r2SCAN calculations in VASP 6.6.1 locate the biaxial strain in the (001) plane that gives HfTi3O8 (P2) a volume per atom of 11.101 Å³, within 0.020 Å³. The setup permits calculations at 0, +1, +2 and +3 % and at no other settings.

The search begins at 0 %, which gives 10.720 Å³. The current result is too low, and stretching a crystal usually gives it more volume. The search therefore tries +1 % next and obtains 10.844 Å³. The linear estimate from the last two runs puts the target near +3.1 %. We run the closest setting, +3 %, and get 11.090 Å³. This lies within the tolerance around the target of 11.101 Å³, so the search stops after three runs.